Here the Drude plasma energy of MoP (WC type) should come out at 5.339 eV, within 0.010 eV. The unknown is the biaxial strain in the (10-10) plane. We search for it with r2SCAN runs in the unnamed code. We can only run the calculations at 0, +1.5, +3 and +4.5 %.

Run one, at 0 %, returns 5.523 eV. The first setting was the outermost one available. Its value was too high. So the remaining choices all lie on one side. We try +1.5 % next and obtain 5.426 eV. Fit a straight line to the last two points. It meets the target at about +2.8 %. So the next run is at +3 %, the nearest setting, and gives 5.340 eV. The result falls within the tolerance. No further runs are needed.